For TaNbCo6 (P4/mmm), the strain along [001] under uniaxial stress is varied until the density of states near the Fermi level comes to 0.941 states/eV per atom within 0.006 states/eV per atom. Method: PBE, program: GPAW. Prior to these calculations, all structures had been relaxed with PBEsol. Calculations can be carried out at 0, +1.5, +3 and +4.5 % and at no other settings.

Starting at 0 %, a value of 0.915 states/eV per atom is found.

The first run was made at an end of the available range and gave a value that was too low, so only settings on one side remain. +1.5 % was run next and gave 0.938 states/eV per atom. The value is within the tolerance, and the search was stopped here, after two runs.